I need the pressure at which GaN (wurtzite) has a lattice parameter a of 3.15 Å, with a tolerance of 0.01 Å. To find it I ran Stillinger-Weber calculations in LAMMPS at several settings. The settings open to me are 0, 2.5, 5 and 7.5 GPa. Nothing in between can be run.

At 2.5 GPa the result is 3.18 Å. Status: the value is too high. From physics, pressure usually shortens the lattice parameters. I therefore ran 5 GPa next, which returned 3.17 Å. Closer, but still short of the target. Going further, to 7.5 GPa, gives 3.15 Å. The run at 7.5 GPa gives 3.15 Å and meets the target. In total I needed three runs.

Below is a summary of each run mentioned so far, kept in the order they were made.

```
pressure (GPa)  a (Å)
2.5              3.18
5                3.17
7.5              3.15
```